For HfO2 (P4_2/nmc), the pressure is sought at which the shear modulus equals 93.34 GPa within 2.00 GPa. All runs use r2SCAN in VASP. Of all possible settings, only 0, 2.5, 5 and 7.5 GPa are covered by calculations.

The first run, at 0 GPa, gives 69.51 GPa. Too low a value at the very first setting, which lies at one end of the range, leaves settings on one side only. Of these, 5 GPa is tried next and gives 89.09 GPa. Moving further in the same direction, to 7.5 GPa, gives 96.90 GPa. Settings 5 GPa and 7.5 GPa sit next to each other, and their results enclose 93.34 GPa without either falling within the tolerance. Closest is 7.5 GPa, giving 96.90 GPa. A linear estimate puts the target at about 6.4 GPa.